**Searching films that contain cadmium for a chosen surface energy**

Here we look for a crystal with a surface energy of 1.06 J/m², within 0.03 J/m², among 12 films that contain cadmium. One candidate at a time is calculated with MACE-MPA-0 using MACE. Earlier calculations give the mean nearest-neighbour distance of each candidate, listed in the table below.

```
candidate          crystal structure    film  mean nearest-neighbour distance (Å)
MgZnCd2O4(11-20)                P3m1   5.1 Å                                2.022
ZnCdHg2S4(010)                    Cm   4.1 Å                                2.400
CdO(110)                   rock salt   6.6 Å                                2.295
MgZn2Cd3O6(10-10)               P31m   5.1 Å                                1.987
MgCd2O3(11-20)                  P3m1   6.9 Å                                2.053
CdSnO3(11-20)                    R3c   8.3 Å                                2.081
CdSe(10-10)                 wurtzite   7.6 Å                                2.625
MgZnCd2S4(11-20)                P3m1   8.0 Å                                2.414
Zn2Cd2HgS5(11-20)                R3m   8.1 Å                                2.420
Cd2SnO4(010)                    Pbam  14.9 Å                                2.143
CdPtPb(110)             half-Heusler   4.6 Å                                2.782
CdSnTe3(11-20)                   R3m   6.6 Å                                2.828
```

What do earlier results for films that contain cadmium tell us? Mostly, a larger mean nearest-neighbour distance goes together with a lower surface energy, and we will let this guide the choice. Starting with CdSnTe3(11-20), the calculation yields 0.19 J/m². Because the result is too low, we choose CdSnO3(11-20), whose mean nearest-neighbour distance of 2.081 Å is smaller. Its result is 1.04 J/m². This crystal matches the target, which ends the search after two runs.